For GaInO3 (Cmc2_1), the question is which strain along [100] under uniaxial stress brings the band gap to 1.08 eV, within 0.01 eV. This is answered by calculations with rVV10 in the unnamed code. Runs are limited to -1.5, -0.75, 0, +0.75 and +1.5 %, and no intermediate settings are available.

The first run, at +0.75 %, gives 1.12 eV. As the result is too high and the direction of change is not yet known, a second calculation follows at -0.75 %. It yields 1.22 eV. From the last two runs, a linear estimate puts the target at roughly +1.35 %. The run at +1.5 %, the nearest available setting, gives 1.07 eV. The target value is thus reached within the tolerance, and the search ends at this point.